## Which of the crystals of space group Cm has the wanted band gap

The target is a band gap of 2.0 eV, within 0.1 eV, and the candidates are 10 crystals of space group Cm. Calculations with PBEsol in SIESTA are run for one of them at a time. The geometry of each crystal comes from an earlier relaxation with HSE06. The table below lists the known mean atomic mass of each candidate.

```
candidate	mean atomic mass (u)
GeSiC2	31.2
Na2ZnSnSe3S	62.4
Na4TiZn2SnSe6S2	58.0
Na2TiZnSe3S	53.5
Ga2B3N5	24.2
Zr2Hf2SeS7	70.2
Al4Sb2AsP	57.2
Ge3PbTe4	116.9
MgZn3Se4	67.0
BaSrBi2O6	73.9
```

We are guided by earlier results for crystals of space group Cm, in which those with a higher mean atomic mass mostly show a smaller band gap.

For Na2ZnSnSe3S, the first candidate, the band gap is 0.3 eV.

Since the value is too low, we pick a candidate with a lower mean atomic mass. That is Ga2B3N5, at 24.2 u, which yields 2.9 eV.

Treating the last two results as lying on a straight line, we expect the target near a mean atomic mass of 37.4 u. We take GeSiC2, whose mean atomic mass of 31.2 u is closest, and get 2.0 eV.

The search is complete after three runs, since this crystal meets the requirement.